# Searching among crystals that contain caesium for a given transverse speed of sound

Which of the 8 crystals that contain caesium has a transverse speed of sound of 1.624 km/s, within 0.020 km/s? We calculate the transverse speed of sound of one candidate after another with PBE+D3(BJ) in CP2K 2026.2. From earlier calculations, the volume per atom of each candidate is already known, and the values are listed below.

| candidate | structure | volume per atom (Å³) |
|---|---|---|
| CsRbI2 | P4/mmm | 45.557 |
| CsPbBr3 | cubic perovskite | 41.747 |
| CsBiO2 | R-3m | 20.517 |
| CsRbGeF6 | F-43m | 19.595 |
| Cs5KTe2H2 | I4/mmm | 39.238 |
| CsPbI3 | cubic perovskite | 50.943 |
| CsRbCl2 | P4/mmm | 33.390 |
| CsPbF3 | cubic perovskite | 23.458 |

To decide which candidate to try, we rely on earlier results for crystals that contain caesium, in which those with a larger volume per atom mostly have a lower transverse speed of sound.

The search starts with CsBiO2, for which the result is 2.185 km/s. Since the result is above the target, we turn to a crystal with a larger volume per atom, namely CsPbBr3 (41.747 Å³). It gives 1.424 km/s. On a straight line through the last two points, the target corresponds to a volume per atom of about 36.167 Å³. We therefore take CsRbCl2, whose volume per atom of 33.390 Å³ is the closest left, and obtain 1.736 km/s. Taking the last two results as points on a straight line places the target at a volume per atom near 36.390 Å³. With 39.238 Å³, Cs5KTe2H2 is the nearest remaining candidate. It gives 1.585 km/s. After four runs, the search stops without finding the crystal it was meant to find. The rule behind the search and the values obtained so far place the wanted volume per atom between 33.390 Å³ and 39.238 Å³, but no remaining candidate has a volume per atom in that range. Of the crystals computed, Cs5KTe2H2 came closest, with 1.585 km/s.